A search was made for the pressure at which the lattice parameter c of Co2NiSi6 (P-3m1) equals 9.25 Å to within 0.01 Å, using optB88-vdW as implemented in CP2K. Only the settings 0, 2, 4, 6 and 8 GPa can be examined, as the runs are restricted to these values.

The value obtained at 0 GPa, the starting point, is 9.37 Å. Because pressure usually shortens the lattice parameters, a result that is too high points to the side of the range where 4 GPa lies, and the run at that setting gave 9.29 Å. From the last two runs, a linear estimate puts the target at roughly 6.0 GPa. The closest setting that can be used is 6 GPa, where the value is 9.26 Å. This is close enough to the target of 9.25 Å, and the search ended after three runs.

All runs mentioned in the preceding account are summarized below in their original order.

| pressure (GPa) | c (Å) |
|---|---|
| 0 | 9.37 |
| 4 | 9.29 |
| 6 | 9.26 |